To find a mean nearest-neighbour distance of 2.462 Å within 0.040 Å among 15 crystals of three elements, candidates are calculated one at a time with PBEsol in CP2K. Known values of mean atomic mass for the candidates are given below.

| candidate | structure | mean atomic mass (u) |
|---|---|---|
| TaSiC2 | R3m | 58.3 |
| LiAlO2 | P4_12_12 | 16.5 |
| Li6SbAs | P4/mmm | 29.8 |
| V2FeMo | Heusler | 63.4 |
| TiNbC | R3m | 50.9 |
| AlW2Mo3 | Pm | 113.8 |
| KCoO2 | R-3m | 32.5 |
| InBiN2 | P4/mmm | 88.0 |
| BaCdSn2 | Amm2 | 121.8 |
| YPdBi | half-Heusler | 134.8 |
| NbSiBi | P4/nmm | 110.0 |
| TiAlCu2 | P4/mmm | 50.5 |
| Sc2Pd2Pb | P4/mbm | 102.0 |
| MoSiC2 | P6_3mc | 37.0 |
| TiNbO4 | Cmmm | 34.1 |

Among crystals of three elements, a higher mean atomic mass has mostly gone with a larger mean nearest-neighbour distance in earlier results. The choice is guided by this. First, TiNbO4 is calculated, giving 1.985 Å. Since the result is too low, we turn to a higher mean atomic mass and take InBiN2 (88.0 u). It gives 2.470 Å. The search therefore ends here, with this crystal as the one sought.